Using PBE in SIESTA, candidates from 12 crystals that contain yttrium are calculated one after another until one has a formation energy of -3.2519 eV/atom, within 0.1000 eV/atom.

Each candidate's mean atomic mass is known beforehand, as listed below.

| candidate | structure | mean atomic mass (u) |
|---|---|---|
| Y2TaNbO8 | C2 | 48 |
| YScSi2O7 | C2/c | 27 |
| YSc2AlN4 | Pmmm | 33 |
| YCu | Pnma | 76 |
| La3Y | P6_3/mmc | 126 |
| LaY | R3m | 114 |
| Y3Ti2AlO9 | P-3m1 | 36 |
| Y3SiGeF | P-4m2 | 64 |
| YPO4 | I4_1/amd | 31 |
| YTaWMo3 | R3m | 124 |
| LaY3N4 | Pm-3m | 58 |
| Y3AlO6 | R3 | 39 |

Earlier results show a pattern for crystals that contain yttrium. Those with a higher mean atomic mass mostly also have a higher formation energy, which guides the next pick.

First: YCu, with a formation energy of -0.2372 eV/atom. That is too high, so a crystal with a lower mean atomic mass is next: YScSi2O7, at 27 u. It gives -3.1616 eV/atom. The match to -3.2519 eV/atom identifies this crystal as the one sought. Two runs were made in all.